Our target is a density of 8.703 g/cm³ for Co3Sn2TeSe (R3m), with a tolerance of 0.020 g/cm³. The setting we vary is the biaxial strain in the (10-10) plane, and each run uses PBEsol in VASP 6.6.1. Only the settings -4.5, -3, -1.5 and 0 % can be used for runs.

Our first setting is -3 %. The result is 8.998 g/cm³. The current value is too high. Since stretching a crystal usually lowers its density, the next setting has to lie on the side that corrects this, which is 0 %. It gives 8.701 g/cm³. With that, the target is reached within the tolerance and the workflow stops.